### Searching crystals that contain tungsten for a target density of states near the Fermi level

Which of 10 crystals that contain tungsten has a density of states near the Fermi level of 0.47 states/eV per atom, within 0.02 states/eV per atom? The density of states near the Fermi level is calculated with PBEsol in SIESTA, one candidate at a time. All calculations start from structures that had been relaxed with PBE. The table below lists the mean atomic mass of every candidate, known beforehand.

| candidate | structure | mean atomic mass (u) |
|---|---|---|
| Ta3Ru5W2 | P2/m | 141.6 |
| Ta4Co2WMo | P4/mmm | 140.2 |
| WP2 | Cmc2_1 | 81.9 |
| Hf4WC5 | R-3m | 95.8 |
| WMo | Cmmm | 139.9 |
| Ta2WSi6 | C222 | 79.4 |
| Ti4WC5 | R-3m | 43.5 |
| Ta2WMo2 | C2/m | 147.5 |
| NbWMo2 | Cmm2 | 117.2 |
| WMoN2 | P-6m2 | 77.0 |

Earlier results for crystals that contain tungsten show that those with a higher mean atomic mass mostly have a higher density of states near the Fermi level. This guides the choice of the next candidate. The first candidate is WP2, with a density of states near the Fermi level of 0.18 states/eV per atom. Too low, so we move to a higher mean atomic mass. For WMo, with 139.9 u, the result is 0.54 states/eV per atom. Linear estimate for the mean atomic mass: about 128.6 u. The nearest remaining candidate, NbWMo2 at 117.2 u, gives 0.48 states/eV per atom. This crystal is the one sought, and the search ends.